A target bulk modulus among crystals that contain arsenic

The search here runs through 15 crystals that contain arsenic, looking for a bulk modulus of 79.9 GPa within 2.0 GPa. Each candidate is calculated in turn with PET-MAD-S 1.6, using UPET.

Previous calculations supply the volume per atom for all of the candidates, collected here.

| candidate | volume per atom (Å³) |
|---|---|
| Zn2AsI (P3m1) | 27.6 |
| In8AsP7 (Cm) | 26.0 |
| In6AsP5 (P3m1) | 26.1 |
| AlAuPt10AsP (Pmm2) | 15.7 |
| Ba2Ag2BiAs (P-6m2) | 30.6 |
| KSn2AsBr2 (P-6m2) | 31.0 |
| Al6Sb2AsP3 (C2) | 23.7 |
| AlInAs2 (R3m) | 25.6 |
| Al7Sb2As4P (R3m) | 24.3 |
| In3B5As8 (Pm) | 19.7 |
| TaZn2BAs4 (I-4) | 20.7 |
| Al2InAs2P (I-4m2) | 23.8 |
| In4SbAsN2 (Pmm2) | 22.5 |
| CuGeAsTe (R3m) | 24.7 |
| Al2Ga2Sb3As (Fmm2) | 27.5 |

Previous results offer a hint for crystals that contain arsenic: where the volume per atom is larger, the bulk modulus is mostly lower.

1. To begin, In8AsP7 is calculated. Its bulk modulus is 63.4 GPa.
2. Since the value is below the target, Al7Sb2As4P follows, its volume per atom of 24.3 Å³ being smaller. It returns 63.3 GPa.
3. The rule of thumb fails for Al7Sb2As4P, whose result moves away from the target. Something besides volume per atom matters, so more candidates follow. To bring the value up, a crystal with a smaller volume per atom is chosen: In4SbAsN2, at 22.5 Å³. It gives 78.7 GPa.

This is the crystal the search was looking for, found after three runs.